### Search over share of Au replaced by Ag for a target formation energy in CsAuO (I4/mmm)

The question here is at which share of Au replaced by Ag the formation energy of CsAuO (I4/mmm) reaches −0.896 eV/atom, within 0.002 eV/atom. We answer it with calculations using PBE+D3(BJ) in SIESTA 5.4.2. Results can be looked up for the settings 0, 25, 50, 75 and 100 %, but not for any intermediate setting.

A first calculation at 100 % yields −0.869 eV/atom. The first run was made at an extreme setting, and the result was above the target. Only one side of the range is left to try. With 75 % the value is −0.881 eV/atom. A straight line through the two latest points meets the target at roughly 44 %, so the next run is at the nearest available setting, 50 %. It yields −0.893 eV/atom.

The step helped but did not reach the target, so we continue in the same direction to 25 %. The result is −0.897 eV/atom. This meets the target within the tolerance. In total the search took four runs. Interpolation between the runs places an exact −0.896 eV/atom at about 31.2 %.